Here the task is to find, among 15 crystals that contain cadmium, a crystal whose band gap is 0.420 eV, with a tolerance of 0.100 eV. Each candidate is calculated separately with HSEsol, running the unnamed code. I should add that the structures themselves were relaxed earlier with r2SCAN, not with the method used for these values.

The following table gives the mean atomic mass of the candidates, which is known beforehand.

| candidate | mean atomic mass (u) |
|---|---|
| Mg2Zn2CdS5 (Imm2) | 45.21 |
| CdHg2S3 (Cmc2_1) | 101.63 |
| Mg3Zn2CdO6 (P31m) | 34.34 |
| CdO (P4_2/mnm) | 64.20 |
| Cd3TeS2 (P3m1) | 88.16 |
| Cd2SnPbS4 (Cmmm) | 84.87 |
| Cd2AsCl (R3m) | 83.80 |
| Cd2SbCl (R3m) | 95.51 |
| MgCdO2 (P3m1) | 42.18 |
| In4CdSb4S (R3m) | 109.08 |
| Mg2Zn2CdO5 (Imm2) | 37.18 |
| Cd2BiCl (R3m) | 117.31 |
| Mg2Zn2CdTe5 (Imm2) | 92.98 |
| CdGeAs2 (I-42d) | 83.72 |
| Cd2SeS (I-42d) | 83.96 |

I rely on a pattern seen earlier for crystals that contain cadmium: those with a higher mean atomic mass mostly show a smaller band gap.

To begin, I calculate Cd2AsCl and obtain a band gap of 0.000 eV. Since the value lies below the target, I choose a crystal with a lower mean atomic mass. This is CdO (64.20 u), which gives 1.023 eV. A linear estimate from the last two runs gives a mean atomic mass of about 75.75 u. The closest candidate still available is CdGeAs2, at 83.72 u, and it comes out at 0.366 eV. The result lies within the tolerance of the target, which makes this the crystal I wanted.